For HfO2 (P2_1/c), the aim is to find the biaxial strain in the (001) plane at which the density comes to 9.875 g/cm³ within 0.030 g/cm³. Calculations with PBEsol, carried out in Quantum ESPRESSO 7.5, settle the matter. The search is confined to the settings -3, -1.5, 0, +1.5 and +3 %, since these are the only ones at which a run can be made.

The first run, at -1.5 %, gives 10.365 g/cm³. It is known that stretching a crystal usually lowers its density. With the current value too high, this fixes the side on which the search must continue, and the run with 0 % returned 10.207 g/cm³. Taking the last two results as lying on a straight line gives an estimate of about +3.2 % for the target. The closest setting available is +3 %, where the calculation gives 9.863 g/cm³. This meets the target: at +3 % the result is 9.863 g/cm³, after three runs in all.